For LaYO3 (P3m1), the pressure is changed until the static permittivity is 17.8, within 0.2. All runs are done with PBEsol in VASP. Only the values 0, 2.5, 5, 7.5 and 10 GPa can be sampled in the calculations.

The starting point is 0 GPa. It gives 21.7. Run one used the outermost setting, and the value came out too high. The remaining settings are all on one side. The search moved to 2.5 GPa. This run gave 21.1. The step went the right way. Going further, to 5 GPa, gives 19.2. The last two runs, joined by a straight line, point to about 6.8 GPa. At 7.5 GPa, the nearest available setting, the result is 18.5. From a straight line through the last two points, the target lies at about 10.0 GPa. The run at 10 GPa gives 17.8. This value is close enough to the target. The search is complete after five runs.